The aim was to identify, among 13 crystals that contain gallium, a crystal whose elastic constant C11 is 252 GPa to within 8 GPa, with each candidate calculated in turn by PET-OMat-S in UPET 0.3.1. Table entries below give the formation energy of each candidate as known from earlier calculations.

```
candidate            formation energy (eV/atom)
ZnGa2SnN4 (I-42m)                        -0.250
LaYGa4Rh6 (P6/mmm)                       -0.782
GaN (zinc blende)                        -0.516
AlGa2In2As5 (I-4m2)                      -0.307
Ga3In3Sb2P4 (P3m1)                       -0.170
ScAlGaN3 (I4mm)                          -1.007
Nd2GaAu2Bi (P-6m2)                       -0.683
NaMgGa2Ge2 (P3m1)                        -0.094
CaLiGa (P-6m2)                           -0.269
Ga7Sb6P (R3m)                            -0.147
GaAu3 (Cu3Au type)                       -0.067
Nb8GaNi2Si (P422)                        -0.267
Mn3GaFe3Bi (P-6m2)                        0.215
```

In earlier results for crystals that contain gallium, crystals with a higher formation energy mostly had a lower elastic constant C11, which guides the selection here. We began with GaAu3, whose elastic constant C11 comes out as 109 GPa. Being too low, this led us to a candidate with a lower formation energy, namely GaN (-0.516 eV/atom), for which the calculation gives 253 GPa. Since this lies within the tolerance, this crystal is the one that was looked for, and two runs were needed in all.